At which biaxial strain in the (001) plane does the strain normal to the plane of C (diamond) come to -0.67 %, within 0.07 %? We settle this by calculations with revPBE in ABINIT 10.8.3. Calculations are available only at the following settings: -3, -1.5, +1.5 and +3 %.

A first calculation at +1.5 % yields -0.34 %.

The value so far is too high. Since a crystal that is stretched in a plane usually gets thinner across it, the next setting to try is +3 %, which gives -0.66 %. With that, the target is met within the tolerance, and the search ends.